A search was made for the biaxial strain in the (10-10) plane at which the strain normal to the plane of GaPd3BiS2 (R-3m) equals 2.910 % to within 0.400 %, using SevenNet-l3i5 as implemented in SevenNet. Calculations are available only at -3, -1.5, +1.5 and +3 %, so the search is confined to these settings.

Starting at −3 %, the calculation gives 3.943 %.

It is known that a crystal that is stretched in a plane usually gets thinner across it. As the result so far was too high, the search continued with +1.5 %, yielding −1.671 %.

A linear estimate based on the two most recent runs places the target near −2.2 %, so the next calculation is made at −1.5 %, the closest available setting. It yields 1.840 %.

The neighbouring settings −3 % and −1.5 % enclose the target of 2.910 %, yet both results miss it by more than the tolerance. The best available choice is therefore −3 %, which gives 3.943 %. A straight line between the two results meets the target near −2.3 %.